Using the unnamed code with r2SCAN+D3(BJ)-ATM, we calculate the band gap of 8 crystals of space group Imm2 that contain phosphorus one at a time, until one reaches 1.79 eV within 0.07 eV. For guidance, the known mean atomic mass of every candidate is listed here.

```
candidate   mean atomic mass (u)
In3AsP2                     80.2
Al2Ga2InP5                  46.3
Nb2AsP                      72.9
Ga3AsP2                     57.7
Ga3Bi2P                    109.7
Al3AsP2                     36.3
Ga3Sb2P                     80.6
Ga3As2P                     65.0
```

For crystals of space group Imm2 that contain phosphorus, earlier results mostly pair a higher mean atomic mass with a smaller band gap. Candidates are picked with this in mind.

We start with Ga3Sb2P, which gives 0.56 eV.

With the result too low, we turn to Al3AsP2, which has a lower mean atomic mass (36.3 u). Result: 1.79 eV.

This crystal is the one sought, so the search ends after two runs.